A wanted band gap within a set of crystals that contain zirconium

Which of these 13 crystals that contain zirconium has a band gap of 2.730 eV, within 0.100 eV? We calculate the band gap with TPSS in VASP, one candidate at a time. Keep in mind that the structures were not relaxed with the same method: the relaxation was done with PBE.

To guide the search we use the mean atomic mass, already known for each candidate and listed below.

```
candidate           mean atomic mass (u)
CaZr2PbO6 (Pmm2)                      53
ZrPbH3 (Cmcm)                         60
Ba2ZrSi2O8 (P4bm)                     42
Zr3HfO8 (Immm)                        48
ZrHfW4 (F-43m)                       168
Sr2ZrHfO6 (P4/m)                      54
Zr2InTe3 (P-3m1)                     113
ZrCo2Si6 (P-3m1)                      42
PbZrO3 (Amm2)                         69
ZrHf3V2Re6 (P3m1)                    154
BaSrZrSnO6 (Pmmm)                     53
ZrWO5 (I4mm)                          51
Zr2VRe3 (P6_3/mmc)                   132
```

For crystals that contain zirconium, earlier results give a useful rule: the mean atomic mass and the band gap mostly move in opposite directions, so a higher mean atomic mass points to a smaller band gap. We let this guide the search. The first candidate is Zr3HfO8, and its band gap comes out as 3.740 eV. Too high. We therefore choose PbZrO3, with a higher mean atomic mass of 69 u, and obtain 2.682 eV. This result agrees with 2.730 eV within the tolerance, and the search ends with this crystal after two runs.